The volume per atom of Nb3WSeS7 (P3m1) is to be brought to 18.392 Å³, within 0.080 Å³, by adjusting the pressure. Each run is a rev-vdW-DF2 calculation in CP2K. Runs can be performed only at 0, 1.5, 3 and 6 GPa.

The initial run is made at 1.5 GPa and gives 18.803 Å³.

The search has so far produced a value that is too high. Because pressure lowers the volume per atom, it proceeds to 3 GPa, where the result is 18.381 Å³. The result meets the target within the tolerance, and the search stops here, after two runs.